The search here runs through 14 crystals of space group P3m1, looking for a maximum zone-centre phonon frequency without LO shift of 770.56 cm⁻¹ within 30.00 cm⁻¹. Each candidate is calculated in turn with PBE, using VASP. Each candidate's bulk modulus has been calculated before, and the values are listed below.

```
candidate    bulk modulus (GPa)
Mg2ZnCdS4                    57
Hg4TeSe2S                    41
MoSi3C4                     215
MgGeN2                      128
Al3Sb2As                     54
HfWC                        237
Al2InAsP2                    69
AlGa3In2Sb6                  42
Mg3Se2S                      48
CdSiN2                      136
BeCdSeS                      57
ZnCd2TeSe2                   44
Si7GeC8                     208
Hg4SeS3                      47
```

Among crystals of space group P3m1, a higher bulk modulus has mostly gone together with a higher maximum zone-centre phonon frequency without LO shift in earlier results, and that pattern guides the search.

1. First up is Hg4SeS3, with a result of 257.04 cm⁻¹.
2. Below the target, then. Next in line is Si7GeC8, chosen for its higher bulk modulus of 208 GPa, and it gives 917.11 cm⁻¹.
3. Above the target, then. Next in line is CdSiN2, chosen for its lower bulk modulus of 136 GPa, and it gives 1039.73 cm⁻¹.
4. Against expectation, CdSiN2 lands further from the target. Clearly bulk modulus alone does not decide the outcome, and the search continues. Since the value is above the target, Al2InAsP2 follows, its bulk modulus of 69 GPa being lower. It returns 409.27 cm⁻¹.
5. The last two points suggest, along a straight line, a bulk modulus near 107 GPa. Among those left, MgGeN2 is closest at 128 GPa, and its result is 790.69 cm⁻¹.

That matches the target of 770.56 cm⁻¹, so this crystal is the one sought.